Matching a wanted surface energy within films that contain tin

There are 12 candidates, all films that contain tin. The goal is a surface energy of 0.21 J/m², with a tolerance of 0.04 J/m². Calculations use SevenNet-0 in SevenNet, one crystal at a time. Known values of the mean nearest-neighbour distance, from earlier calculations, are as follows:

\begin{tabular}{lrrr}
\hline
candidate & crystal structure & film & mean nearest-neighbour distance (Å) \\
\hline
ZnSnP2(110) & I-42d & 7.9 Å & 2.405 \\
HfSnO4(010) & Cmmm & 13.8 Å & 2.035 \\
TiSnO4(100) & I-4m2 & 7.6 Å & 1.932 \\
Zn2GeSnAs4(100) & I-4 & 11.5 Å & 2.492 \\
CuAgSn(001) & I4/mmm & 19.2 Å & 2.758 \\
Mg2SnO4(100) & Pbam & 10.4 Å & 2.034 \\
TiSnS4(110) & Imma & 5.1 Å & 2.361 \\
Sn2TeSe(11-20) & R-3m & 8.7 Å & 2.855 \\
CdSnO3(001) & Pnma & 5.6 Å & 2.085 \\
LaSn2(100) & Cmmm & 6.8 Å & 3.208 \\
Si2GeSnC2(11-20) & P3m1 & 5.2 Å & 1.954 \\
Na2ZnSnO4(010) & C2/m & 4.7 Å & 2.061 \\
\hline
\end{tabular}

The choice is guided by earlier results for films that contain tin. There, a larger mean nearest-neighbour distance usually means a lower surface energy.

The opening candidate, Zn2GeSnAs4(100), yields 0.53 J/m². That is too high. The next candidate has a larger mean nearest-neighbour distance: Sn2TeSe(11-20), at 2.855 Å. It gives 0.17 J/m². This crystal fits the requirement. No further candidates are needed.